### Finding the right pressure for the volume per atom of W2C (P-3m1)

In this part we want to find the pressure at which the volume per atom of W2C (P-3m1) reaches 12.30 Å³, within 0.01 Å³. To answer this we ran calculations with PBE+D3(BJ) in the unnamed plane-wave code. Only the settings -2, -1, 0, 0.9, 2.1 and 4.5 GPa were possible for the runs.

The run at 0 GPa comes out at 12.38 Å³. Since pressure lowers the volume per atom and our value was too high, it made sense to try 4.5 GPa next. That run gave 12.21 Å³. A straight line through the last two runs reaches the target at about 2.12 GPa. The nearest setting we can use is 2.1 GPa, and it gives 12.30 Å³. That is within the tolerance, so the search stops here.